## The strain along [0001] under uniaxial stress required for a set volume per atom in Li3NbFe3O8 (R-3m)

The task is to determine the strain along [0001] under uniaxial stress that brings the volume per atom of Li3NbFe3O8 (R-3m) to 10.710 Å³, allowing a deviation of 0.010 Å³. Each run is a PET-OMat-S calculation in UPET 0.3.1. Consider only -1.5, -0.75, 0, +0.75 and +1.5 %, since runs at any other setting are not possible here.

A first calculation at 0 % gives 10.653 Å³.

With the value too low, the next setting is chosen on the side indicated by the fact that stretching a crystal usually gives it more volume. This is +0.75 %, and the result is 10.716 Å³.

The value is accepted. In total, two runs were made.

An interpolation between the calculated points places an exact 10.710 Å³ at roughly +0.679 %.